Finding a crystal with the wanted band gap among crystals that contain aluminium

We search 11 crystals that contain aluminium for one with a band gap of 2.31 eV, within 0.10 eV, and calculate each candidate in turn with LDA in VASP 6.6.1. The following table gives the mean atomic mass, known in advance, for each candidate.

```
candidate                  mean atomic mass (u)
Ba2TaAlO6 (P4/mmm)                           58
AlIn3As4 (P-43m)                             84
ZrTaAl2 (P4/mmm)                             82
Hf2Be2AlSb (P-6m2)                           87
Al3Co (Cu3Au type)                           35
ScAlO3 (cubic perovskite)                    24
GaAl3N4 (P3m1)                               26
Al3Cu4 (I4/mmm)                              48
AlB5N6 (P-6m2)                               14
AlBN2 (P-6m2)                                16
AlGa2N3 (P6_3mc)                             35
```

Among crystals that contain aluminium, a higher mean atomic mass mostly goes with a smaller band gap, according to earlier results. This guides which candidate we try.

1. First comes ScAlO3, with a result of 1.42 eV.
2. Since the value is too low, we try AlB5N6, which has a lower mean atomic mass (14 u). It gives 3.17 eV.
3. Fitting a straight line to the last two results gives about 19 u for the mean atomic mass. The closest candidate left is AlBN2 (16 u), which yields 2.28 eV.

That makes this crystal the one we want, and we stop here.